### Finding the biaxial strain in the (001) plane that gives Zr2TiPtSi4 (Pm) the volume per atom we want

We want the biaxial strain in the (001) plane at which the volume per atom of Zr2TiPtSi4 (Pm) reaches 16.91 Å³, within 0.01 Å³, and we find it with r2SCAN calculations in VASP. The settings we can actually compute are -1, 0, +1 and +2 %, and that is the full list.

We start at +2 % and get 17.03 Å³. Right now we are too high. Here the physics helps: stretching a crystal usually gives it more volume. That points us to +1 %, which gives 16.97 Å³. A straight line through the last two runs hits the target at about 0.0 %. The nearest setting we can use is 0 %, and it gives 16.91 Å³. Close enough: the result sits within the tolerance, so the search ends here.